This search looks for the strain along [111] under uniaxial stress at which the density of PbTe (rock salt) equals 7.813 g/cm³, with a tolerance of 0.004 g/cm³. The calculations are done with PBE in CP2K 2026.2. No setting other than -1.5, -0.75, 0, +0.75 and +1.5 % is available for a run.

Starting at -1.5 %, the calculation returns 7.830 g/cm³. So far the result is too high. It is known that stretching a crystal usually lowers its density. The search therefore moves to 0 %, which gives 7.790 g/cm³.

The last two runs, joined by a straight line, meet the target near -0.86 %. Of the available settings, -0.75 % is closest. It gives 7.810 g/cm³. The search ends here, after three runs. The result is within the tolerance.